Here is the question. At which thickness of a film with (10-10) faces does the electron affinity of InP (wurtzite) reach 3.7 eV, within 0.1 eV? We answer it with LDA calculations in GPAW. The catch is that runs exist for 3.6, 7.1, 10.7 and 14.3 Å and for nothing in between.

The search begins at 7.1 Å, which gives 4.2 eV. Too high. With only one point, the direction is unclear. A second run at 3.6 Å gives 3.7 eV. This meets the target 3.7 eV within the tolerance. No more runs are needed.